A target transverse strain for GaInSb2 (P-4m2) and the strain along [110] under uniaxial stress that yields it

We vary the strain along [110] under uniaxial stress for GaInSb2 (P-4m2). The goal is a transverse strain of −0.7 %, within 0.1 %. The calculations use PBEsol in VASP. The calculations can be done only at -2, -1, +1 and +2 %.

We start at +1 %. The result is −0.3 %.

The last result was too high. The next step follows from the fact that a crystal that is stretched in one direction usually shrinks across it. We therefore try +2 %. The run gives −0.7 %. The tolerance is met. The search took two runs in total.